**Finding a wanted change in volume per atom among tin-doped crystals that contain germanium**

Which of 14 tin-doped crystals that contain germanium has a change in volume per atom of 1.40 %, within 0.10 %? I calculate the change in volume per atom with PET-OMat-S in UPET, one candidate at a time. From earlier calculations I already know the distance to the site's neighbours of each candidate:

<table>
<tr><th>candidate</th><th>crystal structure</th><th>defect</th><th>mean distance to neighbours (Å)</th></tr>
<tr><td>HgGeSb2</td><td>R3m</td><td>Sn-doped, cell of 28 atoms</td><td>2.81</td></tr>
<tr><td>W2Si3Ge</td><td>I4_1md</td><td>Sn-doped, cell of 24 atoms</td><td>2.76</td></tr>
<tr><td>Be2SiGeP4</td><td>I-4</td><td>Sn-doped, cell of 32 atoms</td><td>2.49</td></tr>
<tr><td>Si3Ge</td><td>P-3m1</td><td>Sn-doped, cell of 32 atoms</td><td>2.54</td></tr>
<tr><td>FeCo2Ge</td><td>Heusler</td><td>Sn-doped, cell of 32 atoms</td><td>2.58</td></tr>
<tr><td>CdGeP2</td><td>I-42d</td><td>Sn-doped, cell of 32 atoms</td><td>2.69</td></tr>
<tr><td>Si4Ge</td><td>R3m</td><td>Sn-doped, cell of 30 atoms</td><td>2.55</td></tr>
<tr><td>In2SiGeO7</td><td>Cm</td><td>Sn-doped, cell of 44 atoms</td><td>1.96</td></tr>
<tr><td>Zr5Ge3</td><td>P6_3/mcm</td><td>Sn-doped, cell of 32 atoms</td><td>3.03</td></tr>
<tr><td>Si3GeO8</td><td>C2</td><td>Sn-doped, cell of 24 atoms</td><td>1.94</td></tr>
<tr><td>Mg2SiGeO6</td><td>R3</td><td>Sn-doped, cell of 40 atoms</td><td>2.37</td></tr>
<tr><td>Si3GeC2</td><td>Pm</td><td>Sn-doped, cell of 24 atoms</td><td>2.45</td></tr>
<tr><td>Sc5Ge3</td><td>P6_3/mcm</td><td>Sn-doped, cell of 32 atoms</td><td>3.06</td></tr>
<tr><td>Si4GeC3</td><td>P-43m</td><td>Sn-doped, cell of 32 atoms</td><td>2.27</td></tr>
</table>

Among tin-doped crystals that contain germanium, a larger distance to the site's neighbours mostly goes with a smaller change in volume per atom, as earlier results show. This tells me which candidate to try.

First I calculate Sn-doped Si3GeC2, which gives 2.42 %.

To bring the value down, I go to a crystal with a larger distance to the site's neighbours: Sn-doped W2Si3Ge (2.76 Å). It gives 2.87 %.

For Sn-doped W2Si3Ge the result went against the rule of thumb and away from the target. This tells me that more than the distance to the site's neighbours matters, and I go on with the search. Since the value is too high, I choose a crystal with a larger distance to the site's neighbours, namely Sn-doped Sc5Ge3 at 3.06 Å. Its result is 1.37 %.

This candidate is the one I wanted, found after three runs.